**Setting the mean nearest-neighbour distance of MgAl2SiO6 (P-3m1): a search over biaxial strain in the (0001) plane**

At which biaxial strain in the (0001) plane does the mean nearest-neighbour distance of MgAl2SiO6 (P-3m1) reach 1.810 Å, within 0.002 Å? This is answered with PBE+D3(BJ) calculations in ABINIT. The available settings are limited to -3, -1.5, 0, +1.5 and +3 %.

The search begins at −3 %, with a result of 1.782 Å. The last result was too low. Given that stretching a crystal usually moves its atoms apart, 0 % is chosen next. It yields 1.803 Å. A straight line through the last two runs reaches the target at about +1.0 %. The nearest available setting, +1.5 %, gives 1.814 Å. Settings 0 % and +1.5 % are neighbours, and the target 1.810 Å falls between their results. Both lie outside the tolerance, so no setting is accepted. +1.5 % comes closest, with 1.814 Å. By linear interpolation the target corresponds to roughly +1.0 %.